The question is which of 9 crystals that contain chlorine has an effective electron mass of 0.46 mₑ to within 0.01 mₑ. The effective electron mass is obtained candidate by candidate from PBE calculations in SIESTA 5.4.2. For reference, the table lists the band gap of each candidate, taken from earlier calculations.

| candidate | band gap (eV) |
|---|---|
| Ag4Br3Cl (Pm-3m) | 0.890 |
| NaCl (rock salt) | 5.048 |
| Rb5ICl4 (P4/mmm) | 4.036 |
| Cs2SnPbI3Cl3 (Pmmm) | 1.033 |
| NaCuBrCl (R3m) | 1.484 |
| K2AuSbCl6 (Fm-3m) | 0.343 |
| AgCl (rock salt) | 1.147 |
| NaLiH4Cl2O2 (Cmcm) | 5.334 |
| K3Cd2Cl7 (I4/mmm) | 2.459 |

For crystals that contain chlorine, earlier results indicate that the band gap and the effective electron mass mostly rise together, with a larger band gap going with a larger effective electron mass. We let this guide the search.

For the first candidate, Ag4Br3Cl, the calculation gives 0.22 mₑ. The result is too low, so we pick NaLiH4Cl2O2, which has a larger band gap of 5.334 eV. Its calculation gives 0.46 mₑ. This crystal satisfies the target of 0.46 mₑ, which ends the search.